The task is to determine the share of Al replaced by In that brings the bulk modulus of AlSiCN (P3m1) to 192.5 GPa, allowing a deviation of 2.0 GPa. Each run is a MACE-MPA-0+D3(BJ) calculation in MACE 0.3.16. Consider only 0, 33.3, 66.7 and 100 %, since runs at any other setting are not possible here.

We begin at 0 % and obtain 216.3 GPa. At the outermost setting the value is too high. The remaining candidates all lie on one side, and the next is 33.3 %. This run gives 191.9 GPa. The tolerance is satisfied, and the search is complete.